Searching among crystals of three elements for a chosen elastic constant C11

To find which of 11 crystals of three elements reaches an elastic constant C11 of 66 GPa within 7 GPa, candidates are calculated in turn with MACE-MPA-0+D3(BJ) in MACE.

Earlier calculations provide the mean nearest-neighbour distance for every candidate. These values are collected in the following table.

```
candidate  structure  mean nearest-neighbour distance (Å)
Sb2Te2S          R3m                               2.9043
Al5AgSe8       F-43m                               2.4741
Cu3AgO2         R-3m                               1.8890
CaZn3O4         R-3m                               2.1964
SrZrO3        P4/mbm                               2.2105
Sn2SeS3         R-3m                               2.5955
Bi2Te2Se         R3m                               3.0227
Sr3SeO2        P-3m1                               2.7131
Hg2PbI6          R3m                               3.0966
InSbSe3          R3m                               2.7706
Sc2Te2Se         R3m                               2.7714
```

Among crystals of three elements, a larger mean nearest-neighbour distance has mostly gone together with a lower elastic constant C11 in earlier results, and the search uses this as a guide.

1. The first calculation, for Al5AgSe8, yields an elastic constant C11 of 90 GPa.
2. The result lies above the target, so the next choice is Sn2SeS3, with a larger mean nearest-neighbour distance of 2.5955 Å. This gives 86 GPa.
3. To bring the value down toward the target, we move to a larger mean nearest-neighbour distance with Sr3SeO2, whose mean nearest-neighbour distance is 2.7131 Å. Its result is 101 GPa.
4. The result for Sr3SeO2 went in the opposite direction to what the rule of thumb suggests, so the mean nearest-neighbour distance is not the whole story. We go on with the search. As the result exceeds the target, we turn to a crystal with a larger mean nearest-neighbour distance, namely Sb2Te2S (2.9043 Å), which yields 76 GPa.
5. A straight line through the last two results puts the target at a mean nearest-neighbour distance of about 2.9808 Å. Of the crystals left, Bi2Te2Se comes nearest (3.0227 Å), and it gives 68 GPa.

This crystal meets the requirement, and the search is complete after five runs.